This section finds the strain along [100] under uniaxial stress that gives Rb2Pd3Te4 (Fddd) a volume per atom of 33.336 Å³, within 0.010 Å³. All runs used PBE as implemented in VASP 6.6.1. Only 0, +1, +2 and +3 % are available as settings for the runs.

At 0 %, the result is 33.251 Å³. It is known that stretching a crystal usually gives it more volume. The result so far was too low, so the next setting was +2 %. This gave 33.377 Å³. The linear estimate is +1.3 %. The nearest setting we can use is +1 %. It gives 33.311 Å³. No setting met the tolerance. The target of 33.336 Å³ lies between the results for +1 % and +2 %, which are neighbouring settings, but neither result is close enough. The closest is +1 %, with 33.311 Å³. A straight line between the two results reaches the target at about +1.4 %.

Each run from the steps above is given in the table below, in the order performed.

```
strain (%)  volume per atom (Å³)
0                         33.251
2                         33.377
1                         33.311
```